Finding the pressure that gives Sc2AlInO6 (R3) its target minimum direct gap

The question for Sc2AlInO6 (R3) is at which pressure its minimum direct gap reaches 4.72 eV, within 0.02 eV. We answer it with r2SCAN+D3(BJ)-ATM calculations in the unnamed plane-wave code. Before these calculations, the structures were relaxed with a different method, r2SCAN. For this study, runs are limited to 0, 2, 4 and 6 GPa, with nothing in between.

Our first run is at 0 GPa. It comes out at 4.59 eV. The starting run used an end-of-range setting, and the result undershot. Only one side is left to try, so 4 GPa comes next, with a result of 4.75 eV. The runs at 0 GPa and 4 GPa fall on either side of the target. A run at 2 GPa, between the two, gives 4.67 eV. This one does not converge on a setting. The target, 4.72 eV, lies between what 2 GPa and 4 GPa give, and both are outside the tolerance. 4 GPa comes closest with 4.75 eV. Linear interpolation suggests about 3.2 GPa would hit it.